# Searching crystals of four elements for a target effective electron mass

Among 11 crystals of four elements, one with an effective electron mass of 0.280 mₑ, within 0.020 mₑ, was searched for by calculating candidates one by one with r2SCAN in VASP. For each candidate, the table below lists the minimum direct gap from earlier calculations.

| candidate | structure | minimum direct gap (eV) |
|---|---|---|
| ZnH8Br2N4 | C2/m | 5.1 |
| La2YAl3O9 | P4/mmm | 4.1 |
| HfTiPt2S8 | C2/m | 0.9 |
| MgSc2N2F2 | F-43m | 2.7 |
| KNa2InF6 | Fm-3m | 5.5 |
| ScGa2In3N6 | C2/m | 2.0 |
| GeSnTeSe | R3m | 0.6 |
| TaInSn2O6 | Fm-3m | 2.3 |
| ZnCd3Te3Se | R3m | 0.9 |
| AlGaIn3As5 | R3m | 0.3 |
| YAlGa2N4 | I-4m2 | 1.0 |

Among crystals of four elements, a larger minimum direct gap has mostly gone with a larger effective electron mass in earlier results. The search was guided by this relation.

1. We began with MgSc2N2F2, whose effective electron mass comes out as 0.517 mₑ.
2. Next, AlGaIn3As5 was chosen for its smaller minimum direct gap of 0.3 eV, since the previous value was too high. It yields 0.035 mₑ.
3. The result falls short of the target. Moving to a larger minimum direct gap, we calculated TaInSn2O6 (2.3 eV) and obtained 0.276 mₑ.

No other candidates were needed, because this crystal meets the target of 0.280 mₑ within the tolerance.